For Ba2CaAs2 (Cmc2_1), the biaxial strain in the (001) plane giving a density of 4.157 g/cm³ within 0.008 g/cm³ is sought by calculation (PET-MAD-S 1.6, UPET 0.3.1). Available settings for the runs: 0, +1.2, +2.4 and +3.6 %. No other values can be run.

Starting at +1.2 %, the result is 4.225 g/cm³. With the value too high, +3.6 % is taken next, since stretching a crystal usually lowers its density. Obtained: 4.142 g/cm³. Target bracketed by +1.2 % and +3.6 %. Run at +2.4 % gives 4.184 g/cm³. +2.4 % and +3.6 % are adjacent settings. The target 4.157 g/cm³ lies between their results, but neither is within tolerance. Closest: +3.6 %, with 4.142 g/cm³. Linear interpolation between the two reaches the target at about +3.2 %.